**Finding a crystal with a chosen volume per atom among crystals that contain indium**

Among 14 crystals that contain indium, we search for one whose volume per atom is 13.49 Å³ within 1.00 Å³. The candidates are calculated one by one with r2SCAN, using VASP 6.6.1. For every candidate we already know the mean atomic mass, as listed below.

\begin{tabular}{lr}
\hline
candidate & mean atomic mass (u) \\
\hline
In3Br2Cl (P-6m2) & 90.0 \\
In2NiAg (P3m1) & 99.1 \\
GaInBN3 (P3m1) & 39.6 \\
AlIn3P2N2 (Cmm2) & 57.7 \\
In2S (Pn-3m) & 87.2 \\
Al2GaInN4 (Cm) & 36.8 \\
InAuGe (half-Heusler) & 128.1 \\
InAu (P-3m1) & 155.9 \\
AlIn2SbN2 (Imm2) & 67.7 \\
GaInO3 (C2/m) & 46.5 \\
InAuSb (Amm2) & 144.5 \\
InPO4 (P3\_121) & 35.0 \\
Sc2TiInO6 (R3) & 34.9 \\
InTlBi2 (P3m1) & 184.3 \\
\hline
\end{tabular}

Earlier results suggest a useful rule for crystals that contain indium: those with a higher mean atomic mass mostly have a larger volume per atom. The search followed this rule.

The search begins with AlIn3P2N2. Its volume per atom is 18.69 Å³. Since the value is too high, the next choice is InPO4, with a lower mean atomic mass of 35.0 u. Its result is 13.74 Å³. This crystal therefore meets the requirement, which completes the search after two runs.